## Searching crystals of space group I4/mmm that contain nickel for a target net spin moment per atom

Calculations with FLEUR MaX-R8.1 at the WC level are applied to 14 crystals of space group I4/mmm that contain nickel, one at a time, to find a crystal whose net spin moment per atom is 0.8 μB within 0.1 μB. All crystals were first relaxed at the PBE level, and these structures were then used throughout.

The table below lists the density of states near the Fermi level of each candidate, taken from earlier calculations.

| candidate | DOS within 0.2 eV of the Fermi level (states/eV per atom) |
|---|---|
| CoNi2Pd | 1.33 |
| MnNi2Pd | 1.41 |
| MnNi4Cu3 | 0.96 |
| Fe2Ni3Pt2 | 1.27 |
| Co2NiCu | 1.20 |
| Ni2Cu | 1.45 |
| Ni2Pt | 1.62 |
| FeNi3 | 1.02 |
| Fe2Ni | 0.82 |
| Ni2PdPt | 1.53 |
| MnFe3Ni4 | 0.97 |
| Fe2Ni3 | 0.74 |
| Mn2Ni | 1.49 |
| MnNi2 | 1.11 |

Earlier results for crystals of space group I4/mmm that contain nickel show that those with a higher density of states near the Fermi level mostly have a smaller net spin moment per atom, and this trend guided the choice of candidates.

The first candidate is Fe2Ni, whose net spin moment per atom comes out as 1.9 μB. Too high a result leads next to Mn2Ni, whose density of states near the Fermi level of 1.49 states/eV per atom is higher, and the calculation gives 0.8 μB. This crystal is therefore the one that was sought, and the search ended there.